# Target lattice parameter c of Al4CuRh (Cmmm) and the corresponding pressure

Calculations with r2SCAN in VASP 6.6.1 were used to find the pressure at which Al4CuRh (Cmmm) attains a lattice parameter c of 4.147 Å, within 0.010 Å. Calculations can be performed only at the following settings: 0, 5, 10 and 15 GPa.

At 0 GPa, the first calculation yielded 4.250 Å. Because pressure usually shortens the lattice parameters, a value that is too high indicates on which side the next setting should lie. Accordingly, 5 GPa was tried, with a result of 4.182 Å. Since the last step approached the target without reaching it, the setting was moved further, to 10 GPa, yielding 4.125 Å. The search was concluded without success. Neighbouring settings 5 GPa and 10 GPa give results on either side of 4.147 Å, but outside the tolerance. A linear estimate puts the target at roughly 8.1 GPa, while the best available result is 4.125 Å, for 10 GPa.

All runs are summarized below in chronological order.

```
pressure (GPa),c (Å)
0,4.250
5,4.182
10,4.125
```